## Which biaxial strain in the (0001) plane gives SnS2 (CdI2 type) the wanted maximum zone-centre phonon frequency without LO shift

The task was to set the biaxial strain in the (0001) plane so that SnS2 (CdI2 type) had a maximum zone-centre phonon frequency without LO shift of 360.33 cm⁻¹, within 1.00 cm⁻¹. Calculations with PBE+D3(BJ) in VASP answered it. We could run the calculations at -3.6, -2.4, -1.2 and 0 % and at no other settings.

The first run was at −2.4 %. It gave 351.74 cm⁻¹. This was too low. With one run only, the direction was unknown. A run at −3.6 % gave 360.96 cm⁻¹. This lay within the tolerance of the target, so we stopped.